The question is at which biaxial strain in the (0001) plane the maximum zone-centre phonon frequency without LO shift of BN (P-6m2) comes to 1286.2 cm⁻¹, within 8.0 cm⁻¹. It is settled by LDA calculations run in CP2K 2026.2. Possible settings: -1, 0, +1 and +2 % only.

At 0 % the result is 1397.1 cm⁻¹.

Too high. With one point the direction is unknown, so the next run is at +2 %, giving 1288.5 cm⁻¹.

This is within the tolerance, so the search ends.